For AlIn4P5 (Imm2), the band gap should reach 1.14 eV, give or take 0.03 eV. The setting varied is the pressure, and each run uses PBE in VASP. Runs are available only at the following settings: 0, 2, 4, 6 and 8 GPa.

The first calculation is done at 0 GPa and comes out at 0.84 eV.

The search started at one end of the range of settings. That first value was too low, so the search has to head the other way. Trying 2 GPa gives 1.00 eV.

A linear estimate based on the last two runs suggests 3.7 GPa. Since 4 GPa is the nearest setting available, that is where the next run goes. It gives 1.15 eV.

That is within the tolerance of the target, so the search ends after three runs in total.

The following table gathers every run described so far, listed in the order they were done.

```json
[
  {"pressure (GPa)": 0, "band gap (eV)": 0.84},
  {"pressure (GPa)": 2, "band gap (eV)": 1.00},
  {"pressure (GPa)": 4, "band gap (eV)": 1.15}
]
```